An in-plane Young's modulus of 79.74 N/m, to within 3.00 N/m, is sought among 12 single layers. One candidate at a time is calculated with SevenNet-0 in SevenNet.

In the following table, the mean nearest-neighbour distance known from earlier calculations is shown for each candidate.

```json
[
  {"candidate": "ZnSe", "mean nearest-neighbour distance (Å)": 2.554},
  {"candidate": "BiSbTe2S", "mean nearest-neighbour distance (Å)": 2.949},
  {"candidate": "WS2", "mean nearest-neighbour distance (Å)": 2.421},
  {"candidate": "InS", "mean nearest-neighbour distance (Å)": 2.554},
  {"candidate": "GaN", "mean nearest-neighbour distance (Å)": 1.841},
  {"candidate": "PtS2", "mean nearest-neighbour distance (Å)": 2.406},
  {"candidate": "MoS2", "mean nearest-neighbour distance (Å)": 2.417},
  {"candidate": "BN", "mean nearest-neighbour distance (Å)": 1.447},
  {"candidate": "CaBr2", "mean nearest-neighbour distance (Å)": 2.930},
  {"candidate": "In6TeSe3S2", "mean nearest-neighbour distance (Å)": 2.651},
  {"candidate": "AlN", "mean nearest-neighbour distance (Å)": 1.799},
  {"candidate": "GeSe", "mean nearest-neighbour distance (Å)": 2.572}
]
```

The choice is guided by earlier results for single layers, in which the in-plane Young's modulus is mostly lower where the mean nearest-neighbour distance is larger.

1. A first calculation is made for MoS2, giving 82.98 N/m.
2. The value exceeds the target. Next, WS2 is chosen for its larger mean nearest-neighbour distance (2.421 Å), and 78.00 N/m is obtained.

The search is ended here, since this crystal is the one sought. It was found after two runs.